**Searching among crystals of three elements for a prescribed minimum direct gap**

The task is to find one of 15 crystals of three elements whose minimum direct gap is 1.517 eV, within 0.100 eV. The minimum direct gap is obtained from calculations with WC in GPAW, made for a single candidate at a time. It should be said that the structures were not relaxed in these calculations but had been relaxed beforehand with r2SCAN.

Each candidate's mean atomic mass is known beforehand, as the following table shows.

```json
[
  {"candidate": "SrZn2As2", "structure": "P-3m1", "mean atomic mass (u)": 73.6},
  {"candidate": "GaIn5P6", "structure": "P3m1", "mean atomic mass (u)": 69.1},
  {"candidate": "Na3Ag3As2", "structure": "R-3m", "mean atomic mass (u)": 67.8},
  {"candidate": "Ge3SnO8", "structure": "C2/m", "mean atomic mass (u)": 38.7},
  {"candidate": "KClO3", "structure": "Pnma", "mean atomic mass (u)": 24.5},
  {"candidate": "TaTlPt", "structure": "half-Heusler", "mean atomic mass (u)": 193.5},
  {"candidate": "LaCuTe2", "structure": "R-3m", "mean atomic mass (u)": 114.4},
  {"candidate": "Hg2Pb3S5", "structure": "C2/m", "mean atomic mass (u)": 118.3},
  {"candidate": "Ru4Si3Ge", "structure": "R3", "mean atomic mass (u)": 70.1},
  {"candidate": "GaAlN2", "structure": "Cm", "mean atomic mass (u)": 31.2},
  {"candidate": "B3SbAs2", "structure": "P3m1", "mean atomic mass (u)": 50.7},
  {"candidate": "Sr2ZnAs2", "structure": "I4/mmm", "mean atomic mass (u)": 78.1},
  {"candidate": "TiSnO4", "structure": "Cmmm", "mean atomic mass (u)": 38.4},
  {"candidate": "TaGaPt", "structure": "half-Heusler", "mean atomic mass (u)": 148.6},
  {"candidate": "Ba6GeO8", "structure": "Fm-3m", "mean atomic mass (u)": 68.3}
]
```

Earlier results for crystals of three elements show that those with a higher mean atomic mass mostly have a smaller minimum direct gap. This guides the choice among the candidates. A first calculation, for TaTlPt, gives 0.998 eV. The value is below the target, and the next candidate is therefore TaGaPt, whose mean atomic mass of 148.6 u is lower. Its result is 1.000 eV. This is too low, so a crystal with a lower mean atomic mass comes next: Hg2Pb3S5, whose mean atomic mass is 118.3 u. It gives 0.541 eV. The result for Hg2Pb3S5 departs from the target, against the rule of thumb, which makes clear that the mean atomic mass is not all that counts. The search proceeds nonetheless. As the last result is too low, we move to Sr2ZnAs2, whose mean atomic mass is lower at 78.1 u, and obtain 0.624 eV. To raise the result, a crystal with a lower mean atomic mass is chosen, namely B3SbAs2 at 50.7 u, and it yields 1.554 eV. That agrees with 1.517 eV within the tolerance, so this crystal is the one we were looking for.